## Which of the crystals that contain aluminium has the wanted shear modulus

We now ask which of 14 crystals that contain aluminium has a shear modulus of 104.23 GPa, within 3.00 GPa. The shear modulus is calculated with MACE-MPA-0+D3(BJ) in MACE 0.3.16, one candidate at a time.

Before starting, it helps to recall the formation energy of the candidates, known from earlier calculations:

<table>
<tr><th>candidate</th><th>structure</th><th>formation energy (eV/atom)</th></tr>
<tr><td>ScAlO3</td><td>Cm</td><td>-3.38</td></tr>
<tr><td>Zn3AlGa2Tl3O12</td><td>Cm</td><td>-1.63</td></tr>
<tr><td>Al2GaSbAsP</td><td>P1</td><td>-0.32</td></tr>
<tr><td>Al2CdSiO6</td><td>P-3m1</td><td>-2.41</td></tr>
<tr><td>LuYAl2O6</td><td>Imm2</td><td>-3.57</td></tr>
<tr><td>LaAlO3</td><td>R-3c</td><td>-3.58</td></tr>
<tr><td>AlIn3Bi4</td><td>P3m1</td><td>0.12</td></tr>
<tr><td>Al4TeSe2S</td><td>P3</td><td>-0.62</td></tr>
<tr><td>Al3Ga2As3P2</td><td>R3m</td><td>-0.43</td></tr>
<tr><td>ScAl2InSe6</td><td>Cm</td><td>-0.94</td></tr>
<tr><td>Al4Ga2Sb3AsP2</td><td>P1</td><td>-0.27</td></tr>
<tr><td>AlCd2CuTe4</td><td>I-42m</td><td>-0.29</td></tr>
<tr><td>Zn2Al2GaInO8</td><td>C2/m</td><td>-2.30</td></tr>
<tr><td>AlGaIn2O6</td><td>P-6m2</td><td>-2.23</td></tr>
</table>

The choice is guided by what earlier results show for crystals that contain aluminium. Within this group, a higher formation energy mostly comes with a lower shear modulus. The calculation for Al3Ga2As3P2 comes first and gives 38.32 GPa. Since the value is too low, the next candidate should have a lower formation energy. We take ScAlO3, with -3.38 eV/atom, which gives 77.64 GPa. This is too low, so we turn to a crystal with a lower formation energy: LaAlO3, whose formation energy is -3.58 eV/atom. It gives 106.22 GPa. Since this falls within the tolerance, this crystal is the answer, found after three runs.